### Setting the mean nearest-neighbour distance of YSc4N5 (Immm) by biaxial strain in the (100) plane

This search uses PBE in VASP to find out at which biaxial strain in the (100) plane the mean nearest-neighbour distance of YSc4N5 (Immm) comes to 2.2601 Å, within 0.0010 Å. Runs can be done only at -3, -2, -1 and 0 %, and at no other settings.

The search opens with a run at -2 %. The result is 2.2456 Å.

So far the result is too low, and stretching a crystal usually moves its atoms apart. That points to 0 %, and the run there gives 2.2604 Å.

Close enough to 2.2601 Å, so no further runs are needed.